Selecting from crystals that contain gallium by band gap

The search covers 11 crystals that contain gallium and looks for a band gap of 0.76 eV ± 0.05 eV. Each candidate gets its own LDA calculation in GPAW 26.7.0.

From earlier calculations, the candidates have the following mean nearest-neighbour distances:

| candidate | structure | mean nearest-neighbour distance (Å) |
|---|---|---|
| GaSe | R3m | 2.431 |
| GaInSe2 | P3m1 | 2.531 |
| Ga2SeS | P6_3mc | 2.386 |
| GaS | R-3m | 2.328 |
| CaGa5 | P-6m2 | 2.773 |
| ZrGaNi2 | Heusler | 2.586 |
| AlGaIn4As6 | P3m1 | 2.519 |
| GaBiSbP | Pmm2 | 2.598 |
| Ga4AsP3 | Cm | 2.360 |
| Ga3In2AuSb6 | P3m1 | 2.647 |
| AlGa3P4 | P3m1 | 2.351 |

Earlier results for crystals that contain gallium show a trend: as the mean nearest-neighbour distance grows, the band gap mostly falls. This trend steers the choice of the next candidate.

The search begins with Ga4AsP3, whose band gap is 1.32 eV. The result exceeds the target. We move to a larger mean nearest-neighbour distance and pick AlGaIn4As6 (2.519 Å), which gives 0.00 eV. By a straight line through the last two results, the target lies near a mean nearest-neighbour distance of 2.427 Å. Closest among those left is GaSe with 2.431 Å, and it gives 0.75 eV. The result matches the target of 0.76 eV within the tolerance. This is the crystal the search looks for.